Mean nearest-neighbour distance of Al4Ga2As3P3 (Pm) as a function of biaxial strain in the (001) plane

For Al4Ga2As3P3 (Pm), the biaxial strain in the (001) plane is sought at which the mean nearest-neighbour distance equals 2.3880 Å within 0.0008 Å. All runs use GFN1-xTB in tblite 0.8.0. Runs exist for -1.5, -1, -0.5 and 0 % only.

A first calculation at -1.5 % returns 2.3823 Å. The value so far is too low. Since stretching a crystal usually moves its atoms apart, the next setting is -1 %, on the side this points to. It gives 2.3877 Å. The search is complete after two runs, since the result lies within the tolerance.